The search determines the pressure at which the volume per atom of AlBP2 (P-4m2) reaches 15.1 Å³ to within 0.1 Å³, using PBEsol calculations in GPAW. Results are available solely for 0, 5, 10, 15 and 20 GPa.

The search starts at 0 GPa, with 15.7 Å³. The result is too high, and because pressure lowers the volume per atom, the correction points toward 10 GPa. The run there gives 14.6 Å³.

A linear estimate places the target at about 5.5 GPa. The run at the nearest setting, 5 GPa, yields 15.1 Å³. The result matches the target of 15.1 Å³ within the tolerance, so the search ends after three runs.